The target is a uniaxial stress of 2.59 GPa ± 0.30 GPa for BeTe (zinc blende). The strain along [110] under uniaxial stress is varied, and each setting is evaluated with HSE06 in the unnamed code. No settings other than -2.4, -1.2, +1.2 and +2.4 % are accessible in the calculations.

At −1.2 %, the first calculation yielded −1.37 GPa.

Because more stretching needs more tensile stress, a result that is too low indicates on which side the next setting lies. +2.4 % was therefore run, giving 2.47 GPa.

This lies within the tolerance, and the search was completed.